The biaxial strain in its plane needed for a given density of states near the Fermi level of FeBi2Se4 (single layer)

The aim is a density of states near the Fermi level of 0.462 states/eV per atom for FeBi2Se4 (single layer), within 0.005 states/eV per atom, by changing the biaxial strain in its plane. Each setting was calculated with revPBE, using FLEUR MaX-R8.1. The crystal structures themselves had been relaxed beforehand with a different method, LDA. Keep in mind that we can only run the calculations at 0, +1.5, +3 and +6 %, so the answer has to be one of those settings.

Starting at +3 %, the value is 0.503 states/eV per atom. That is too high, and one run alone does not tell which way to go, so the second run is at +6 %. It gives 0.572 states/eV per atom. A straight line through the last two runs reaches the target at about +1.2 %. The nearest setting available is +1.5 %, which gives 0.479 states/eV per atom. A linear estimate from the last two runs suggests +0.7 %. I ran the nearest available setting, 0 %, and got 0.463 states/eV per atom. This result is within the tolerance, which ends the search.